### Selection of a crystal with a given density from a set of crystals of space group Immm that contain sulfur

The task is to identify which of 13 crystals of space group Immm that contain sulfur has a density of 6.74 g/cm³ within 0.20 g/cm³. Candidates are calculated one after another with PBE, using CP2K. The following table gives the known mean atomic mass of each candidate.

```
candidate,mean atomic mass (u)
Hf2SN2,83
Rb2PtS2,86
Pb7Se5S2,136
SnBi2SeS2,113
La3SeS2,93
NbPS,52
Ge3SeS2,60
LaSc2S3,54
Mg3SeS2,36
Pb3SeS2,127
Ge7Se5S2,69
La2ScS3,70
Mg3Zn2S5,36
```

Among crystals of space group Immm that contain sulfur, earlier results indicate that the density is mostly higher where the mean atomic mass is higher. This trend was used in selecting candidates.

The search is started with Ge3SeS2, which gives 4.74 g/cm³.

Since the value is too low, the search moves to a higher mean atomic mass. For La3SeS2, with 93 u, 5.82 g/cm³ is obtained.

A linear estimate from the two most recent results points to a mean atomic mass of about 121 u. The nearest remaining candidate is Pb3SeS2, with 127 u, for which 7.54 g/cm³ is obtained.

Assuming a linear relation between the last two points, the target corresponds to a mean atomic mass of roughly 111 u. Among the candidates left, SnBi2SeS2 is closest at 113 u, and it yields 6.98 g/cm³.

The search was concluded without a match. The mean atomic mass required to reach 6.74 g/cm³ was estimated from the preceding results and the guiding rule to lie between 93 u and 113 u, but none of the untried candidates has a value in that range. The nearest value, 6.98 g/cm³, was found for SnBi2SeS2.